The question here is which of 10 single layers has an electron affinity of 5.3 eV, within 0.1 eV. The electron affinity is calculated with PBEsol+D3 in GPAW, one candidate at a time. Before these calculations, all structures were relaxed with r2SCAN+D3(BJ).

The table below lists the band gap of each candidate, taken from earlier calculations.

| candidate | band gap (eV) |
|---|---|
| InSe | 1.5 |
| ZnCdH4O4 | 2.7 |
| In2Te5 | 1.1 |
| AlHO2 | 5.0 |
| ZnPS3 | 2.2 |
| PbI2 | 2.5 |
| Cd3Br4Cl2 | 3.4 |
| BiSbTeSe2 | 0.8 |
| As2Se3 | 0.6 |
| GeSn2Se6 | 0.4 |

For single layers, a larger band gap mostly goes with a smaller electron affinity, as earlier results show. We use this to choose among the candidates. A first calculation for ZnPS3 yields an electron affinity of 3.7 eV. That falls short, so a crystal with a smaller band gap is next. For As2Se3, with a band gap of 0.6 eV, we find 4.5 eV. This is too low, so we turn to a crystal with a smaller band gap: GeSn2Se6, with 0.4 eV. It gives 5.3 eV. That settles the search: this crystal is the one that was looked for.